### The biaxial strain in the (100) plane required for a target in-plane stress of YCuSe2 (P2_1/c)

The in-plane stress of YCuSe2 (P2_1/c) should reach 3.51 GPa, within 0.40 GPa. The biaxial strain in the (100) plane needed for this is found from PET-OMat-S+D3(BJ) calculations in UPET 0.3.1. Calculations are available only at the following settings: -3, -1.5, +1.5 and +3 %.

At +1.5 %, the first run yields 1.80 GPa.

Because more stretching needs more tensile stress and the value so far is too low, +3 % is the setting to try next. It gives 3.29 GPa.

The value falls inside the tolerance around the target, 3.51 GPa, and the search ends.